Selection from crystals that contain tin by density

The density was to come to 3.8 g/cm³, within 0.2 g/cm³, for one of 16 crystals that contain tin. The candidates were calculated singly with PBE in VASP 6.6.1.

Known values of the mean atomic mass for the candidates were as follows:

| candidate | structure | mean atomic mass (u) |
|---|---|---|
| Zn2SnN2 | P-4m2 | 55.50 |
| ZrHg3Sn | Pm-3m | 162.34 |
| Zn3SnO3 | P6/mmm | 51.84 |
| Sn4F | Im-3m | 98.77 |
| SnO2 | I4_1/amd | 50.24 |
| Ca2SnF6 | Fm-3m | 34.76 |
| SnC4 | P-3m1 | 33.35 |
| Mg3Sn2N2 | Immm | 48.34 |
| ZnSn2N2 | P-3m1 | 66.16 |
| Mg3SnO4 | Pm-3m | 31.95 |
| Sn4C | P-3m1 | 97.37 |
| Si2Sn | P6_3/mmc | 58.29 |
| SnH2 | P4/mmm | 40.24 |
| Si3Sn2 | I-43m | 64.33 |
| Ru2Sn | cubic Laves | 106.95 |
| Sn2Pb3Se5 | R-3m | 125.39 |

Earlier results for crystals that contain tin showed that those with a higher mean atomic mass mostly had a higher density. This guided the choice of candidates.

1. For Si2Sn, the first candidate, the density came out as 4.5 g/cm³.
2. Being too high, the result pointed to a lower mean atomic mass. Mg3Sn2N2 (48.34 u) was calculated next and gave 4.5 g/cm³.
3. The result was too high. Next came Ca2SnF6, with a lower mean atomic mass of 34.76 u, which gave 3.7 g/cm³.

That result was within the tolerance, and the search among the crystals ended with this one.